The goal is to find, among 14 crystals of space group Imm2, a crystal with a minimum direct gap of 1.1 eV. A deviation of 0.1 eV is accepted. The minimum direct gap of each candidate is computed separately with TPSS in VASP 6.6.1. Before these calculations, all structures had been relaxed with PBEsol. Below, the candidates are listed with their known mean atomic mass.

```
candidate     mean atomic mass (u)
Pb5Te2Se2S                     148
B3SbAsP                         43
Mg2SiH2O5                       16
Sr6SiGeO2                       66
Ga2In3P5                        64
Sr6GeCO2                        64
AlGa2In2P5                      55
GaIn2AsP2                       73
Hg3Pb2Te4Se                    161
Ga2B3P5                         33
Al3Ga2As3P2                     51
AlIn2Sb2P                       89
CsRbTl2BrCl5                    88
Mg2SnH2O5                       25
```

Earlier results indicate a rule for crystals of space group Imm2. Those with a higher mean atomic mass mostly show a smaller minimum direct gap. The search relies on this rule. We start with AlGa2In2P5. The calculation gives 1.4 eV. The target is lower than this result. A candidate with a higher mean atomic mass is therefore chosen. Ga2In3P5, at 64 u, gives 1.1 eV. This is the crystal that was looked for. No further candidates need to be checked.